## Screening antimony-doped crystals for change in volume per atom

Calculations with r2SCAN in GPAW 26.7.0, carried out for one candidate at a time, are used to find which of 10 antimony-doped crystals has a change in volume per atom of 3.15 % within 0.20 %. Earlier calculations give the distance to the site's neighbours of each candidate, as listed in the following table.

```
candidate  crystal structure                      defect  mean distance to neighbours (Å)
Al5As2P3                 R3m  Sb-doped, cell of 30 atoms                            2.586
HfGe5N8                  I-4  Sb-doped, cell of 28 atoms                            2.125
Ge                  P6_3/mmc  Sb-doped, cell of 32 atoms                            2.638
ZrSnSe2S2                 Cc  Sb-doped, cell of 24 atoms                            2.677
Si7Ge                     R3  Sb-doped, cell of 32 atoms                            2.604
LiHS                  Pmc2_1  Sb-doped, cell of 24 atoms                            1.700
SiGeSnN4                Imma  Sb-doped, cell of 28 atoms                            2.085
Si3SnO8                 Cmmm  Sb-doped, cell of 24 atoms                            2.062
SiGe2                   P3m1  Sb-doped, cell of 24 atoms                            2.607
Li2CdPd              Heusler  Sb-doped, cell of 32 atoms                            2.768
```

The choice of candidates rests on a trend seen in earlier results for antimony-doped crystals, where a larger distance to the site's neighbours mostly comes with a smaller change in volume per atom. The initial calculation, for Sb-doped Al5As2P3, yields 1.73 %. Since the result is too low, Sb-doped HfGe5N8 is chosen next for its smaller distance to the site's neighbours (2.125 Å). Its calculation yields 2.90 %. A straight line through the last two results places the target at a distance to the site's neighbours of about 2.026 Å. Of the remaining candidates, Sb-doped Si3SnO8 comes closest (2.062 Å) and gives 9.16 %. This is too high, so a crystal with a larger distance to the site's neighbours is taken next: Sb-doped SiGeSnN4, whose distance to the site's neighbours is 2.085 Å. It gives 3.16 %. This crystal is therefore the one sought, and the search ends.